The search covers 12 crystals of two elements. Electronic permittivity is calculated successively with PBE+D3(BJ) in Quantum ESPRESSO 7.5 until a value within 0.100 of 3.008 is found. Input structures: relaxed with PBE.

Earlier calculations give the following minimum direct gap for each candidate.

| candidate | structure | minimum direct gap (eV) |
|---|---|---|
| MgO | wurtzite | 3.4 |
| GaN | zinc blende | 1.6 |
| CsBr | CsCl type | 4.3 |
| CsH | CsCl type | 2.8 |
| SiO2 | P6_222 | 5.8 |
| AgI | zinc blende | 1.3 |
| SiC | zinc blende | 4.5 |
| CsI | CsCl type | 3.8 |
| NaCl | rock salt | 5.0 |
| SrCl2 | fluorite | 5.5 |
| MgTe | wurtzite | 2.4 |
| AlN | wurtzite | 4.1 |

Trend used for selection, valid for crystals of two elements: a larger minimum direct gap usually goes with a lower electronic permittivity, according to earlier results.

First calculated: CsH, with an electronic permittivity of 3.557. This is too high, so a crystal with a larger minimum direct gap is next: MgO, with 3.4 eV. It gives 3.017. This crystal is the one that was looked for.